## The volume per atom across crystals of space group P-4m2 that contain sulfur and the choice of a candidate

Which of 16 crystals of space group P-4m2 that contain sulfur has a volume per atom of 15.337 Å³, to within 0.600 Å³? To answer this, the volume per atom is calculated candidate by candidate with MACE-MPA-0, using MACE. Already available for every candidate is the mean atomic mass, listed in the following table.

```
candidate   mean atomic mass (u)
Al3CuP2S2                  33.82
ZnHgTeS                   106.41
HgPbS2                    117.98
ZrHf2NbS8                  66.47
CdHgS2                     94.28
Pb2SeS                    131.36
ZrHfS4                     66.33
HfTiS4                     59.10
Zn2SO                      44.70
CuHgTeS                   105.95
ZrTiS4                     44.56
Zn3CdTe2S2                 78.48
CdZnS2                     60.48
Mg2SeS                     39.91
Al2CS                      24.51
HfNbS4                     66.61
```

Since earlier results for crystals of space group P-4m2 that contain sulfur show a larger volume per atom mostly accompanying a higher mean atomic mass, this relation serves as a guide in the search.

1. We begin with HfTiS4, and the calculation gives 19.207 Å³.
2. The result is above the target, so we continue with Mg2SeS, a candidate with a lower mean atomic mass (39.91 u), and obtain 25.230 Å³.
3. Against the expectation, the value for Mg2SeS lies further from the target, which shows that the mean atomic mass does not determine the outcome by itself. We proceed with the search. Since the result lies above the target, we turn to a crystal with a lower mean atomic mass, namely Al2CS at 24.51 u. It gives 15.302 Å³.

With this value inside the tolerance, the crystal sought has been found, and the search ends after three runs.